Searching among crystals that contain copper for a target Debye temperature

For a set of 9 crystals that contain copper, the task is to find one with a Debye temperature of 213 K, within 9 K. Candidates are calculated one by one with SevenNet-l3i5 in SevenNet 0.13.0.

Earlier calculations provide the mean nearest-neighbour distance of each candidate, as listed below.

| candidate | structure | mean nearest-neighbour distance (Å) |
|---|---|---|
| BaSrCu4O4 | I-4m2 | 1.991 |
| CdCu2GeTe4 | Ama2 | 2.642 |
| GaCuSO | P3m1 | 2.123 |
| NiCuSn8 | C222 | 2.756 |
| ScGaCu2O4 | P-3m1 | 1.906 |
| LaInCu2O4 | C2/m | 1.950 |
| TaAl2Cu | P4/mmm | 2.743 |
| Sc3CuO | Pm-3m | 2.341 |
| NiCu4Au3Sn4 | Amm2 | 2.645 |

The next candidate was chosen using a trend from earlier results for crystals that contain copper: a larger mean nearest-neighbour distance mostly goes with a lower Debye temperature.

For the first candidate, Sc3CuO, the result is 406 K. Because this is too high, we move to a larger mean nearest-neighbour distance and calculate NiCuSn8, whose mean nearest-neighbour distance is 2.756 Å. This gives 123 K. A straight line through the last two results suggests a mean nearest-neighbour distance near 2.624 Å. Of those remaining, CdCu2GeTe4 (2.642 Å) is closest, and it gives 178 K. We stopped after three runs because no untried candidate has a mean nearest-neighbour distance between 2.341 Å and 2.642 Å. According to the results and the search rule, this is the range where the wanted crystal should lie. Among the computed crystals, CdCu2GeTe4 was closest, at 178 K.